The task is to find, among 13 crystals that contain lead, a crystal with a formation energy of -3.12 eV/atom, within 0.10 eV/atom. The formation energy is computed for one candidate after another, using RPA@r2SCAN in VASP. Before these calculations, all structures had been relaxed with r2SCAN.

The following table lists the mean atomic mass of each candidate, which is known beforehand.

```
candidate              mean atomic mass (u)
PbSe (rock salt)                      143.1
Mg2PbS3 (P-3m1)                        58.7
SiPb2O4 (I4/mmm)                       72.4
NbRhPb (half-Heusler)                 134.3
CaGe2PbO6 (Fm-3m)                      48.9
Ba2ZrPbO6 (Fm-3m)                      66.9
Sc2ZrPbO6 (R32)                        48.4
Hg3PbS4 (P-43m)                       117.2
PbS2 (I4/mcm)                          90.4
HfSnPb2O6 (P4/mmm)                     80.8
Sn2PbTe3 (P-3m1)                      137.9
Sr3PbO4 (Pm-3m)                        66.8
BaPb2 (CdI2 type)                     183.9
```

Among crystals that contain lead, a higher mean atomic mass mostly goes with a higher formation energy. This is known from earlier results. It helps us choose the next candidate.

1. A first calculation for Mg2PbS3 yields a formation energy of -1.39 eV/atom.
2. We are above the target. We therefore move to a lower mean atomic mass. The candidate Sc2ZrPbO6 has 48.4 u and gives -3.05 eV/atom.

This is within the tolerance. So this crystal is the one we were looking for.